# On the thickness of a film with (100) faces required for a chosen mean nearest-neighbour distance in BaAl4 (I4/mmm)

We determine the thickness of a film with (100) faces at which the mean nearest-neighbour distance of BaAl4 (I4/mmm) reaches 2.8412 Å to within 0.0020 Å, using MACE-MPA-0 calculations in MACE. No settings other than 4.5, 9, 13.6 and 18.1 Å were included in the calculations.

The first calculation, at 13.6 Å, gives 2.8523 Å. This exceeds the target, and a single run does not indicate the direction of change, so a second run is performed at 4.5 Å, giving 2.8106 Å.

Since the target falls between the values obtained at 4.5 Å and 13.6 Å, an intermediate setting, 9 Å, is chosen next. It gives 2.8418 Å. The target is reproduced within the tolerance, and the search terminates at this point.